**The biaxial strain in the (110) plane at which Cu2ZnSnSe4 (I-42m) attains a given strain normal to the plane**

The biaxial strain in the (110) plane is sought at which Cu2ZnSnSe4 (I-42m) has a strain normal to the plane of 1.87 %, within 0.20 %, using calculations with LDA in VASP. Calculations are available only at -2, -1, +1 and +2 %.

A first calculation at -1 % gives 0.93 %. The value so far is too low. Since a crystal that is stretched in a plane usually gets thinner across it, the next setting is -2 %, which gives 1.87 %. This falls within the tolerance, which concludes the search.